Finding the pressure at which Zr3WMo2N6 (P3m1) reaches a target change in volume per atom

The aim is the pressure that brings the change in volume per atom of Zr3WMo2N6 (P3m1) to -4.65 %, within 0.20 %. Calculations with r2SCAN in VASP answer this. Computations were restricted to 5, 10, 15 and 20 GPa.

Starting at 10 GPa, the result is -3.19 %. The result is above the target. To find the direction, a second run is made at 5 GPa, which gives -1.66 %.

A linear estimate from the last two runs puts the target at about 14.8 GPa. The nearest setting available is 15 GPa, which gives -4.59 %. This meets the target within tolerance, which ends the search.